The following runs, performed with PBE in CP2K, seek the pressure that brings the lattice parameter a of TiGeO4 (Cmmm) to 6.4620 Å, with a tolerance of 0.0050 Å. Calculations are available only at the following settings: 0, 2.5, 5 and 7.5 GPa.

The search begins at 0 GPa, where the result is 6.4954 Å.
So far the result is too high. It is known that pressure usually shortens the lattice parameters. The search therefore moves to 2.5 GPa, which yields 6.4602 Å.
The deviation from the target is within the tolerance, and the search stops here.